At which strain along [001] under uniaxial stress does the band gap of AlP (zinc blende) reach 1.362 eV, within 0.005 eV? This is answered here by calculations with PBEsol in Quantum ESPRESSO 7.5. For reference, the available settings are 0, +0.8, +1.6 and +2.4 %, and no others.

Starting at +0.8 %, the calculation gives 1.419 eV. With the value too high and only one point so far, we add a run at 0 %, which gives 1.450 eV. A straight line through the last two runs reaches the target at about +2.27 %. The nearest available setting is +2.4 %, which gives 1.359 eV. That is close enough to the target of 1.362 eV, and the search stops here.

For reference, the runs above are collected below in the order they were made.

<table>
<tr><th>strain (%)</th><th>band gap (eV)</th></tr>
<tr><td>0.8</td><td>1.419</td></tr>
<tr><td>0</td><td>1.450</td></tr>
<tr><td>2.4</td><td>1.359</td></tr>
</table>